Goal of this search: a density of 3.01 g/cm³ for B2PN (R3m), with a tolerance of 0.01 g/cm³. The setting varied is biaxial strain in the (0001) plane. Calculations use PBE in VASP. The choice of settings is fixed. Calculations can be done at 0, +1, +2 and +3 %, and at no other values.

We start at 0 %. The result is 3.12 g/cm³.

Our value is too high. Because stretching a crystal usually lowers its density, the search moves toward +1 %. That run gives 3.06 g/cm³.

The linear estimate from the last two runs is +1.8 %. Nearest to that is +2 %, which gives 3.01 g/cm³.

The result matches 3.01 g/cm³ within the tolerance. We stop here.